**Pressure as a control on the Fermi velocity of Ag (bcc)**

For Ag (bcc), we search for the pressure that yields a Fermi velocity of 14.486 ×10⁵ m/s within 0.010 ×10⁵ m/s, running rSCAN calculations in GPAW 26.7.0. We restrict the runs to 0, 2.5, 5, 7.5 and 10 GPa, and no intermediate settings are computed.

The search starts at 0 GPa, where the result is 14.372 ×10⁵ m/s. The initial run, at the extreme setting, undershoots. Since nothing lies further out, the search continues inward with 5 GPa, which returns 14.446 ×10⁵ m/s.

Drawing a straight line through the two latest results puts the target near 7.7 GPa. At 7.5 GPa, the closest setting on offer, the result is 14.520 ×10⁵ m/s. Between the adjacent settings 5 GPa and 7.5 GPa, the result passes through 14.486 ×10⁵ m/s, but neither setting comes within the tolerance. Of the two, 7.5 GPa lies closer, giving 14.520 ×10⁵ m/s. Interpolating linearly, the target corresponds to roughly 6.4 GPa.